# Finding the share of Te replaced by S at which CdTe (rock salt) reaches a set lattice parameter a

At which share of Te replaced by S does the lattice parameter a of CdTe (rock salt) reach 5.56 Å, within 0.03 Å? We answer this with PBEsol calculations in GPAW. We can only run the calculations at 0, 25, 50, 75 and 100 %.

The first run, at 50 %, gives 5.72 Å.
Since the value is too high and one run cannot tell the direction, we also run at 0 %. The result is 5.98 Å.
A straight line through the last two runs reaches the target at about 81 %. The nearest available setting is 75 %, which gives 5.57 Å.
That is within the tolerance, and the search ends after three runs.